The aim is a maximum zone-centre phonon frequency without LO shift of 278.4 cm⁻¹ for NiSb (NiAs type), within 2.0 cm⁻¹, and the strain along [0001] under uniaxial stress needed for it is determined by calculation (r2SCAN, VASP). For this question, results can be obtained at -2, -1, 0, +1 and +2 % only.

A first run was made at 0 %, giving 257.1 cm⁻¹.

As the value is too low and the direction could not yet be judged, a second run was carried out at -1 %. A value of 268.9 cm⁻¹ was obtained.

Drawing a straight line through the last two results gives about -1.8 % for the target. At -2 %, the nearest setting available, 279.5 cm⁻¹ was found.

The result lies within the tolerance of the target, and no further runs are made. In total, three runs were required.